We search 8 crystals with the wurtzite structure for a minimum direct gap of 4.05 eV within 0.07 eV, running revPBE in Quantum ESPRESSO for one candidate after another. All calculations start from structures relaxed with PBEsol.

The mean atomic mass is available for each candidate beforehand:

```
candidate	mean atomic mass (u)
GaSb	95.7
ZnSe	72.2
InP	72.9
ZnS	48.7
GaP	50.3
ZnO	40.7
ZnTe	96.5
SiC	20.0
```

Previous results for crystals with the wurtzite structure show mean atomic mass and minimum direct gap moving in opposite directions in most cases, with a higher mean atomic mass usually paired with a smaller minimum direct gap. This guides the selection.

1. For GaP, the first candidate, the calculated minimum direct gap is 1.46 eV.
2. The value falls short. SiC, with a lower mean atomic mass of 20.0 u, is tried next and gives 4.02 eV.

With this result, the sought crystal is found and the search is complete.